The question was which of 8 crystals that contain arsenic had a band gap of 0.94 eV, within 0.04 eV. We calculated the band gap one candidate at a time, with GLLB-SC in GPAW. Before these calculations, the structures were relaxed with rev-vdW-DF2. Each candidate came with a known mean atomic mass, shown below.

| candidate | structure | mean atomic mass (u) |
|---|---|---|
| BAs | zinc blende | 42.87 |
| Sn2AsF | Pmn2_1 | 82.83 |
| Ti2Tl2AsPSe10 | Cm | 87.51 |
| AlB5As6 | Pm | 44.21 |
| PbAs2Se5C | P3m1 | 84.88 |
| B8AsN7 | Fmm2 | 16.22 |
| Ge3SnAsS2Cl | Pm | 63.89 |
| Sn4AsClF4 | Cm | 66.12 |

For crystals that contain arsenic, earlier data linked mean atomic mass and band gap. A higher mean atomic mass mostly came with a smaller band gap. That guided which candidate we tried. The first candidate was PbAs2Se5C. Its band gap came out as 0.27 eV. The result was below the target. We chose Ge3SnAsS2Cl, whose mean atomic mass was lower at 63.89 u. It gave 0.88 eV. This was too low. We picked AlB5As6, with a lower mean atomic mass of 44.21 u. The result was 1.02 eV. The search ended without a match. The results so far and the search rule put the wanted mean atomic mass between 44.21 u and 63.89 u. No untried candidate lay in that range. The closest result was that of Ge3SnAsS2Cl, at 0.88 eV.